We set out to find which of 12 crystals of three elements has a density of 8.215 g/cm³, within 0.200 g/cm³, calculating the density with PET-OMAD-S in UPET for one candidate at a time.

The table below gives the mean atomic mass of each candidate, which was known before the search began.

| candidate | mean atomic mass (u) |
|---|---|
| Si2SnC3 (P3m1) | 35.15 |
| Lu2Mg9Sc (P-3m1) | 51.14 |
| In2Ni3Se2 (R-3m) | 80.52 |
| Al3InN4 (P3m1) | 31.47 |
| Cd4Se3S (Pm-3m) | 89.83 |
| LuScN2 (C2/m) | 61.98 |
| V3In3N8 (Pm) | 43.52 |
| ZnPt6Sn (Fm-3m) | 169.32 |
| LiW2O4 (spinel) | 62.66 |
| GaAlAs2 (Pmc2_1) | 61.64 |
| AuPdSn8 (P2/c) | 125.31 |
| Zr3Hf2O10 (I4/mmm) | 52.71 |

Earlier results for crystals of three elements show that those with a higher mean atomic mass mostly also have a higher density, and this was used to guide the choice of candidates. For V3In3N8, the first candidate, the density turned out to be 4.988 g/cm³. That was lower than wanted, so the search continued with In2Ni3Se2, which has a higher mean atomic mass at 80.52 u. Its result was 8.064 g/cm³. With this result the sought crystal had been found, and no further candidates were examined.